Crystals of space group P-3m1: selection by longitudinal speed of sound

Among 17 crystals of space group P-3m1, a crystal is sought whose longitudinal speed of sound is 6.076 km/s, within 0.200 km/s. Each candidate is calculated in turn with PBEsol, using the unnamed code.

The following table lists the mean atomic mass of each candidate, which is already known.

| candidate | mean atomic mass (u) |
|---|---|
| LaSi2Ge2 | 68.1 |
| Ga2InN3 | 49.4 |
| CuAgGe2 | 79.2 |
| Nb2Mo | 93.9 |
| AlWN2 | 59.7 |
| Ti3Al2Mo | 48.9 |
| Hf2TaC3 | 95.7 |
| Fe2Co3Ge | 60.2 |
| Zr2BC | 51.3 |
| AgPdSn2 | 112.9 |
| Ta2NbP3 | 91.3 |
| Ti3Ni2 | 52.2 |
| BaCaLi2Bi2 | 101.5 |
| CrMo3N4 | 49.5 |
| TaNbN2 | 75.5 |
| AlGa2Co2 | 56.9 |
| Sn3SeS2 | 83.2 |

Within crystals of space group P-3m1, earlier data show that crystals with a higher mean atomic mass mostly have a lower longitudinal speed of sound. This is used to direct the search. For the first candidate, Sn3SeS2, the longitudinal speed of sound is found to be 4.199 km/s. The value lies below the target. The next candidate has a lower mean atomic mass: AlGa2Co2, at 56.9 u, which gives 5.992 km/s. This matches the target of 6.076 km/s within the tolerance, so the search is complete.